The question is which of 14 crystals that contain titanium reaches a maximum zone-centre phonon frequency without LO shift of 380.45 cm⁻¹, within 20.00 cm⁻¹. I compute the candidates one by one with PET-OMat-S in UPET. The volume per atom of each candidate is known from earlier calculations and is listed below.

```
candidate            volume per atom (Å³)
ZrTi3Si3Ge (Pm)                      16.0
TiTa2NbO8 (C2/m)                     11.9
Ti3In (Cu3Au type)                   18.1
Ti3Pd3Si2Ge (P-62m)                  15.4
TiTaMo2Si4 (Pmm2)                    15.2
Ti2VSi (P4/mmm)                      14.7
ZrTiSiGe (Pmmm)                      17.2
TiNbAl3Co3 (P-4m2)                   13.7
Sr3TiMoO7 (I4mm)                     13.8
ZrTi2MoC4 (C2/m)                     10.9
TiNbW2Si4 (Pmm2)                     15.3
MgTiSe3 (R-3)                        22.6
Na2TiMoO6 (Pmm2)                     12.2
ZrTi2WSi4 (Pm)                       15.3
```

My choice was guided by earlier results for crystals that contain titanium. In these, a larger volume per atom mostly comes with a lower maximum zone-centre phonon frequency without LO shift.

1. Starting with MgTiSe3, I obtain a maximum zone-centre phonon frequency without LO shift of 283.41 cm⁻¹.
2. The result is too low. I move to a smaller volume per atom and try Ti3In (18.1 Å³), which gives 236.41 cm⁻¹.
3. The result for Ti3In moved away from the target, against the rule of thumb, so the volume per atom is not all that counts. I continue the search. Since the value is below the target, I choose Ti3Pd3Si2Ge, whose volume per atom is smaller at 15.4 Å³. Its result is 368.56 cm⁻¹.

This is the crystal I was looking for.